We look for the pressure at which ZnNiCu2 (P4/mmm) has a mean nearest-neighbour distance of 2.5065 Å. A result within 0.0030 Å of this counts as a match. All runs use PBE in VASP 6.6.1. To answer this, we work with a short list of settings: 0, 4, 8 and 12 GPa. No other settings can be used for the runs.

The first run, at 0 GPa, gives 2.5506 Å.

The value so far is too high. We know that pressure usually brings the atoms closer together, so the next setting should lie on the side this points to. We try 4 GPa, which gives 2.5279 Å.

A straight line through the last two runs reaches the target at about 7.8 GPa. The nearest setting available is 8 GPa, and it gives 2.5080 Å.

This is close enough to the target of 2.5065 Å, so the search ends after three runs.

For reference, here are all the runs from this example, listed in the order they were made.

| pressure (GPa) | mean nearest-neighbour distance (Å) |
|---|---|
| 0 | 2.5506 |
| 4 | 2.5279 |
| 8 | 2.5080 |